The density across crystals that contain aluminium and the search for a desired value

The question is which of 13 crystals that contain aluminium has a density of 4.7 g/cm³, to within 0.3 g/cm³. The density is calculated for one candidate at a time with the unnamed code at the r2SCAN level. The following table lists the known mean atomic mass of all candidates.

\begin{tabular}{lr}
\hline
candidate & mean atomic mass (u) \\
\hline
Sc5AlN6 (C2/m) & 28.0 \\
Ta3AlC2 (P6\_3/mmc) & 99.0 \\
TaAlPb2O6 (Pmm2) & 71.8 \\
MgAlGaO4 (Imma) & 26.4 \\
ScAlSb2O6 (R3m) & 41.1 \\
ZrNb3Al2C2 (P3m1) & 56.0 \\
TaAlNi2 (Heusler) & 81.3 \\
Al2CuRh (Heusler) & 55.1 \\
Ba2Al3InO8 (P3) & 42.7 \\
SrHfAl2O6 (I-42m) & 41.6 \\
TiAlIr2 (P4/mmm) & 114.8 \\
BaAlGa (P-6m2) & 78.0 \\
TaAlW (P-6m2) & 130.6 \\
\hline
\end{tabular}

For crystals that contain aluminium, previous results indicate that the density tends to be higher when the mean atomic mass is higher. This tendency informs which candidate is tried.

We begin with ZrNb3Al2C2, which gives 6.1 g/cm³.

This is too high, so a crystal with a lower mean atomic mass is taken next: SrHfAl2O6, whose mean atomic mass is 41.6 u. It gives 6.8 g/cm³.

Against expectation, SrHfAl2O6 lies further from the target than before, which shows that the mean atomic mass alone does not decide the outcome. We proceed with the search. To lower the result, a candidate with a lower mean atomic mass is needed, and MgAlGaO4 (26.4 u) is calculated next, giving 4.4 g/cm³.

This crystal therefore meets the requirement, and the search is complete.